The aim is to find the biaxial strain in the (0001) plane that brings the volume per atom of Si4PbC5 (R3m) to 11.217 Å³, to within 0.040 Å³. Each run is a calculation with PBE in the unnamed code. Calculations are available only at -3.6, -2.4, -1.2 and 0 %.

At -2.4 %, the first calculation gives 11.457 Å³. The value found up to this point is too high. Stretching a crystal usually gives it more volume, so the search moves to -3.6 %, where the result is 11.212 Å³. This meets the target of 11.217 Å³ within the tolerance, which ends the search.